## A target minimum direct gap and where to find it among crystals that contain cadmium

The goal is a minimum direct gap of 2.3 eV, within 0.1 eV, found among 14 crystals that contain cadmium. The minimum direct gap of each candidate is calculated in turn with WC in GPAW. From earlier calculations, we already know the volume per atom of every candidate. The table lists them.

| candidate | structure | volume per atom (Å³) |
|---|---|---|
| BeCd2HgTe4 | Pmm2 | 30.7 |
| CdPbSe2 | P-4m2 | 33.1 |
| BeCdSeS | P3m1 | 20.5 |
| BeCd2HgSe4 | Pmm2 | 25.1 |
| Cd2Ge2AsP3 | C2 | 22.8 |
| CdSnS2 | R-3m | 21.7 |
| CdSiAs2 | I-42d | 23.7 |
| CdCu2SiSe4 | I-42m | 22.0 |
| Cd2TeSe | P3m1 | 30.9 |
| Al2CdS4 | spinel | 19.2 |
| BeCdSi2As4 | I-4 | 21.2 |
| CdPbS2 | Pmn2_1 | 23.6 |
| BeCd2HgS4 | Pmm2 | 21.8 |
| CdZnS2 | P6_3mc | 21.8 |

The choice is guided by earlier results for crystals that contain cadmium. There, crystals with a larger volume per atom mostly had a smaller minimum direct gap.

First up is Cd2Ge2AsP3, with a minimum direct gap of 0.5 eV.

That is below the target. A crystal with a smaller volume per atom should help, so Al2CdS4 (19.2 Å³) is next, giving 2.5 eV.

The linear estimate is a volume per atom of about 19.6 Å³. BeCdSeS, whose volume per atom is 20.5 Å³, comes nearest and gives 1.0 eV.

After three runs, nothing fits. Judging from the results and the search rule, the volume per atom we need should lie between 19.2 Å³ and 20.5 Å³, and no candidate left to try has a value there. Nearest was Al2CdS4, with 2.5 eV.